Task: find which of 15 crystals that contain tungsten has a formation energy of -0.9231 eV/atom, within 0.0200 eV/atom. The formation energy is calculated for one candidate at a time with PET-OMAD-S+D3(BJ) in UPET 0.3.1. For each candidate, the mean nearest-neighbour distance from earlier calculations is as follows.

```
candidate	structure	mean nearest-neighbour distance (Å)
W2Mo2SeS7	Pm	2.391
WMoSe2S2	P3m1	2.445
W2Mo2TeSe7	Pm	2.522
WSeS	P6_3mc	2.430
WMoSe4	Pmmn	2.505
WMoSe4	C2/m	2.505
WPBr	R3m	2.472
WMo3S8	Pmm2	2.380
WMo2Se4S2	Cm	2.447
WMoS4	P-6m2	2.384
Cu2WS4	I-42m	2.242
WSeS	R3m	2.431
W4TeS7	P3m1	2.419
W5Se4S6	Cm	2.417
W2SeS3	Pmn2_1	2.408
```

Earlier results for crystals that contain tungsten show that those with a larger mean nearest-neighbour distance mostly have a higher formation energy. This guides the choice of candidates.

WSeS (R3m) is calculated first and gives -0.7971 eV/atom.

Above target. The next candidate, W2Mo2SeS7, has a smaller mean nearest-neighbour distance of 2.391 Å and returns -1.0064 eV/atom.

Linear estimate from the last two points: mean nearest-neighbour distance about 2.407 Å. The closest remaining candidate is W2SeS3, at 2.408 Å, which yields -0.9117 eV/atom.

This is the crystal that was looked for, and the search ends.